The bulk modulus across crystals of space group P4/mmm: a search for a set value

Among 13 crystals of space group P4/mmm, one with a bulk modulus of 156.94 GPa to within 9.00 GPa is sought. Candidates are calculated one after another, using PBE in CP2K 2026.2. The candidates and their volume per atom, known from earlier calculations, are as follows.

| candidate | volume per atom (Å³) |
|---|---|
| TaRh6W | 14.63 |
| GaAlAs2 | 19.25 |
| SnPb3Se4 | 29.75 |
| NbSeF2 | 21.23 |
| AuPd | 16.59 |
| Ge4Se3S | 22.24 |
| LaSc2S4Cl | 28.85 |
| Al2NiRh | 12.90 |
| TiIrSi2 | 13.89 |
| TaAl6W | 15.62 |
| HfNbCN | 11.42 |
| InAlN2 | 11.15 |
| GeAs | 20.36 |

For crystals of space group P4/mmm, earlier results indicate that the bulk modulus is mostly lower where the volume per atom is larger. This trend is used to select the next candidate.

For the first candidate, Al2NiRh, the bulk modulus comes out as 172.80 GPa.

As the result lies above the target, TiIrSi2 is chosen next for its larger volume per atom of 13.89 Å³. It yields 187.90 GPa.

The result for TiIrSi2 moved away from the target, contrary to the rule of thumb, so the volume per atom alone does not determine the outcome. The search continues. Since the value exceeds the target, the search moves to a larger volume per atom and takes AuPd (16.59 Å³). Its result is 159.48 GPa.

This meets the target within the tolerance, and the crystal sought is thus identified.